Candidates from a set of 10 crystals that contain magnesium are calculated in turn, with r2SCAN in VASP, until one has a band gap within 0.100 eV of 3.405 eV. The geometries come from an earlier relaxation with PBEsol.

The candidates and their known mean atomic masses are listed here.

| candidate | mean atomic mass (u) |
|---|---|
| MgZn2S3 (I-4m2) | 41.9 |
| Na2Mg2SbAs (Pmma) | 48.5 |
| MgS (rock salt) | 28.2 |
| Y2MgS4 (spinel) | 47.2 |
| Mg2BeB2O6 (Pnn2) | 15.9 |
| MgZnO2 (I-42d) | 30.4 |
| MgSiN2 (Pna2_1) | 20.1 |
| MgCdGeSnO6 (R3) | 42.4 |
| LiMgPtSn (F-43m) | 86.3 |
| MgIn2GeN4 (I-4) | 47.8 |

For crystals that contain magnesium, earlier results indicate that the band gap is mostly smaller where the mean atomic mass is higher. This serves as a guide.

Y2MgS4 is calculated first and gives a band gap of 2.275 eV.

To raise the value, a candidate with a lower mean atomic mass is taken: MgZnO2, at 30.4 u. The result is 2.554 eV.

The value lies below the target. Next comes Mg2BeB2O6, which has a lower mean atomic mass, namely 15.9 u, and gives 6.639 eV.

A straight line through the two most recent points reaches the target at a mean atomic mass of roughly 27.4 u. The nearest candidate left is MgS, at 28.2 u, and its result is 3.466 eV.

This is the crystal sought. The search ends after four runs.